## Search over biaxial strain in the (001) plane for a target minimum direct gap in KTaO3 (cubic perovskite)

Sought here is the biaxial strain in the (001) plane at which KTaO3 (cubic perovskite) attains a minimum direct gap of 4.34 eV, within 0.01 eV, as calculated with G0W0@LDA in ABINIT 10.8.3. Structural relaxation preceded the calculations and was done with PBEsol. Calculations can only be run at -1.6, -0.8, 0, +0.8 and +1.6 %.

A first run at 0 % results in 4.31 eV.

Since the value is too low and the direction is not yet known, a second run follows at +1.6 %, giving 4.18 eV.

The last step went the wrong way, so the next run is at -1.6 %, on the other side. It gives 4.36 eV.

The results at -1.6 % and 0 % lie on either side of the target. The run at -0.8 % in between yields 4.34 eV.

The target of 4.34 eV is met within the tolerance, and no further runs are needed.

The table below gives every run in the order of execution.

```
strain (%)  minimum direct gap (eV)
0                              4.31
1.6                            4.18
-1.6                           4.36
-0.8                           4.34
```